Here 9 crystals that contain ruthenium are screened for a density of 10.6 g/cm³, within 0.2 g/cm³. The density of each candidate is computed separately with PET-OMat-S in UPET. For all candidates, the mean atomic mass is known in advance. It is listed in the following table.

```
candidate           mean atomic mass (u)
CoNi2RhRu (Cm)                      76.1
CaRuPbBiO6 (F-43m)                  65.3
Al6NiRu (P-6m2)                     40.2
RuMoSi (P-62m)                      75.0
Co2PdRuSi8 (Pmmm)                   45.8
Ru3W (Pmmm)                        121.8
V2FeRu (P4/mmm)                     64.7
Ti4Al3Ru (Im-3m)                    46.7
TiNb4Ru5 (P4/mmm)                   92.5
```

The choice of candidates rests on earlier results for crystals that contain ruthenium. In these, the density is mostly higher where the mean atomic mass is higher.

1. The first candidate, RuMoSi, gives 8.8 g/cm³.
2. Being below the target, this calls for a candidate with a higher mean atomic mass. CoNi2RhRu, at 76.1 u, gives 10.5 g/cm³.

This crystal is therefore the one that was sought.